I want to find which of 13 crystals of three elements has a Debye temperature of 322.9 K, within 10.0 K. I calculate the Debye temperature one candidate at a time with r2SCAN in VASP 6.6.1.

Earlier calculations give the following volume per atom for the candidates:

<table>
<tr><th>candidate</th><th>structure</th><th>volume per atom (Å³)</th></tr>
<tr><td>Al4AsP3</td><td>I-42m</td><td>21.045</td></tr>
<tr><td>ZrPtGe</td><td>half-Heusler</td><td>19.584</td></tr>
<tr><td>Mg3CdTe4</td><td>P-43m</td><td>34.097</td></tr>
<tr><td>CaAs2O6</td><td>P-31m</td><td>11.549</td></tr>
<tr><td>Mg3GaAs</td><td>Pm-3m</td><td>24.421</td></tr>
<tr><td>BaSrCl4</td><td>P4/mmm</td><td>30.736</td></tr>
<tr><td>K3SF</td><td>Pm-3m</td><td>25.265</td></tr>
<tr><td>IrRuO4</td><td>I4_1md</td><td>10.591</td></tr>
<tr><td>KMnF3</td><td>cubic perovskite</td><td>14.648</td></tr>
<tr><td>Y3TlP4</td><td>Pm-3m</td><td>23.157</td></tr>
<tr><td>Al4AsP3</td><td>Pm</td><td>21.056</td></tr>
<tr><td>GaB2As3</td><td>P3m1</td><td>16.557</td></tr>
<tr><td>Ga3AlN4</td><td>P-43m</td><td>11.178</td></tr>
</table>

I rely on a trend seen in earlier results for crystals of three elements: those with a larger volume per atom mostly have a lower Debye temperature.

The first candidate is KMnF3, and its Debye temperature comes out as 410.8 K.

The result is too high. Next is ZrPtGe, whose volume per atom is larger at 19.584 Å³, and it gives 316.1 K.

This crystal meets the target within the tolerance, and I stopped after two runs.